For Si3H (single layer), the task is to find the biaxial strain in its plane at which the electron affinity equals 3.88 eV to within 0.02 eV. The runs below are r2SCAN calculations done in VASP. For the structure relaxation, LDA was used, which is not the method behind the values shown here. Calculations are available at -2, -1, 0, +1 and +2 % and at no other settings.

The first run, at 0 %, gives 3.71 eV.

That is too low. To find out which way to move, a second run at +2 % is needed. It gives 3.89 eV.

That is close enough to 3.88 eV, and no further runs are needed.